At which strain along [010] under uniaxial stress does the uniaxial stress of ReWMo2S8 (Pmm2) reach 1.00 GPa, within 0.10 GPa? rev-vdW-DF2 calculations in VASP answer this. Only -2.4, -1.2, +1.2 and +2.4 % are available as settings for the runs.

The first run, at -2.4 %, gives -1.50 GPa. We know that more stretching needs more tensile stress. With the current value too low, this points to +1.2 %, which yields 0.55 GPa. Through the last two results, a straight line hits the target near +2.0 %. At +2.4 %, the nearest setting we can use, we get 0.98 GPa. This matches the target 1.00 GPa within the tolerance, so no further run is needed. The search uses three runs.

The following table collects the runs in the sequence in which they are carried out.

```
strain (%)  uniaxial stress (GPa)
-2.4                        -1.50
1.2                          0.55
2.4                          0.98
```